**Finding the pressure that gives SrCdF4 (R-3m) the minimum direct gap we want**

Which pressure gives SrCdF4 (R-3m) a minimum direct gap of 4.80 eV, to within 0.02 eV? We find out by calculating with PBEsol in Quantum ESPRESSO. Here the calculations cover 0, 4, 8 and 12 GPa and no other settings.

Running first at 0 GPa, we get 4.46 eV. Starting at an end of the range, we get a value that is too low. That leaves one direction to search in. 4 GPa comes next and gives 4.60 eV. A straight line through the last two runs hits the target at about 9.7 GPa. The nearest setting we can use is 8 GPa, and it gives 4.71 eV. A straight line through our last two results says about 11.3 GPa. We pick 12 GPa, the setting nearest to it, and get 4.80 eV. We are within the tolerance now, so we can stop. In total it takes four runs.

This table collects the runs described above, in the order we did them.

```
pressure (GPa)  minimum direct gap (eV)
0                                  4.46
4                                  4.60
8                                  4.71
12                                 4.80
```